The task is to find the biaxial strain in the (001) plane at which the electronic permittivity of Cs2AgBiBr6 (Fm-3m) reaches 5.278, within 0.010. Calculations with PBEsol in VASP answer it. Settings are fixed in advance. They are -1.2, 0, +1.2 and +2.4 %, and runs are possible at these only.

At 0 %, the first calculation gives 5.475.
The value is above the target. One run does not show which way to go. So a second run is made at -1.2 %, giving 5.548.
A linear estimate from the last two runs points to about +3.2 %. The closest setting that can be used is +2.4 %. The result there is 5.278.
The result meets the target of 5.278 within the tolerance. The search stops after three runs.

This table repeats each run described above. The rows keep the original order.

| strain (%) | electronic relative permittivity |
|---|---|
| 0 | 5.475 |
| -1.2 | 5.548 |
| 2.4 | 5.278 |